The search covers 8 crystals that contain strontium, looking for a transverse speed of sound of 1.73 km/s with a tolerance of 0.06 km/s. Each candidate is calculated separately with PET-OMat-S in UPET 0.3.1.

For each candidate, the volume per atom is known from earlier calculations and appears in the following table.

\begin{tabular}{lrr}
\hline
candidate & structure & volume per atom (Å³) \\
\hline
SrCdSn2P4 & I-4 & 28.9 \\
BaSrAl2Pt2 & Pmm2 & 26.4 \\
SrNbO3 & cubic perovskite & 13.7 \\
Sr2PdWO6 & Fm-3m & 13.7 \\
SrAg2BiP & I4mm & 24.8 \\
K5Sr2Bi3 & I4/mmm & 45.4 \\
SrSi2 & P4\_132 & 23.5 \\
SrMgGe & P-6m2 & 28.5 \\
\hline
\end{tabular}

For crystals that contain strontium, earlier results link a larger volume per atom with a lower transverse speed of sound in most cases, which indicates where to look next.

K5Sr2Bi3 comes first and gives 1.51 km/s. The value is too low, which points to a smaller volume per atom. The next candidate, SrCdSn2P4 at 28.9 Å³, gives 1.62 km/s. A value that is too low calls for a smaller volume per atom, so SrMgGe, whose volume per atom is 28.5 Å³, is calculated next, giving 2.24 km/s. The results so far, read with the rule that directed the search, narrow the volume per atom of the wanted crystal to the range from 28.5 Å³ to 28.9 Å³. No candidate not yet computed falls within it, so the search ends here after three runs. The best approach to the target of 1.73 km/s was 1.62 km/s, obtained for SrCdSn2P4.